To identify a crystal with a formation energy of -0.40 eV/atom (tolerance 0.10 eV/atom) among 11 crystals of space group Cmmm, candidates were calculated sequentially with PBEsol in CP2K. Values of volume per atom for each candidate, from earlier calculations, are listed below.

| candidate | volume per atom (Å³) |
|---|---|
| La3ScAl2O9 | 11.619 |
| HfSnO4 | 12.491 |
| La3TiAl2O9 | 11.305 |
| Sn3PbSe8 | 29.709 |
| Co2WMo | 12.593 |
| HfSiO4 | 10.084 |
| VSnO4 | 11.243 |
| TiWO4 | 10.734 |
| Co3RuSi8 | 13.168 |
| TaAl6W | 15.366 |
| AlWSe4 | 22.335 |

Earlier results for crystals of space group Cmmm show that those with a larger volume per atom mostly have a higher formation energy. This guides the choice of candidates. The search starts with Sn3PbSe8, which gives -0.01 eV/atom. The result exceeds the target. The next candidate has a smaller volume per atom: AlWSe4 (22.335 Å³), which gives -0.26 eV/atom. Since the value is above the target, TaAl6W is chosen next for its smaller volume per atom of 15.366 Å³. It yields -0.18 eV/atom. The result for TaAl6W moved away from the target, contrary to the rule of thumb, so the volume per atom is not the only factor. The search continues. Since the value is above the target, Co3RuSi8 is chosen next for its smaller volume per atom of 13.168 Å³. It yields -0.42 eV/atom. The crystal therefore matches the target, and no further candidates are needed.